The maximum atomic spin moment of RuPBr (P-6m2) as a function of pressure

Using r2SCAN in the unnamed plane-wave code, we look for the pressure at which RuPBr (P-6m2) reaches a maximum atomic spin moment of 2.950 μB, allowing a deviation of 0.003 μB. These calculations start from structures relaxed with rVV10, not with the method used for the properties themselves. It is worth keeping in mind that the runs are limited to a fixed set of settings, namely 0, 0.5, 1 and 1.5 GPa.

At 0 GPa, the starting point, the result is 3.010 μB. Since the first run, made at the end of the range, gave a value that was too high, every setting that could lower it lies on the same side. We take 1 GPa next and find 2.940 μB. The target is now enclosed by the runs at 0 GPa and 1 GPa. A run at 0.5 GPa, in between, gives 2.957 μB. The settings 0.5 GPa and 1 GPa are neighbours in the available range, and the target of 2.950 μB lies between their results, yet neither result falls within the tolerance. The closer of the two is 0.5 GPa, with 2.957 μB. A straight line between the two results reaches the target at about 0.71 GPa.

Each run mentioned above appears in the table that follows, in the sequence in which it was carried out.

```
pressure (GPa)	max. spin moment of an atom (μB)
0	3.010
1	2.940
0.5	2.957
```